Finding the biaxial strain in the (001) plane at which PtSn3Se8 (C2/m) reaches a set band gap

Goal: the biaxial strain in the (001) plane at which the band gap of PtSn3Se8 (C2/m) reaches 0.345 eV, within 0.006 eV. Calculations use LDA in GPAW. The input structures had been relaxed with rev-vdW-DF2 first. Calculations can be done for -1, -0.5, 0, +0.5 and +1 % and for no other settings.

The search starts at 0 %, which gives 0.318 eV.

The value lies below the target. A second run at -0.5 % should show the direction. It gives 0.288 eV.

By a straight line through the last two results, the target lies near +0.45 %. +0.5 % is the closest setting available. It yields 0.343 eV.

The target was 0.345 eV. This result is within the tolerance. No further runs are needed.

Each run from the steps above is listed here. The order is the order of the runs.

| strain (%) | band gap (eV) |
|---|---|
| 0 | 0.318 |
| -0.5 | 0.288 |
| 0.5 | 0.343 |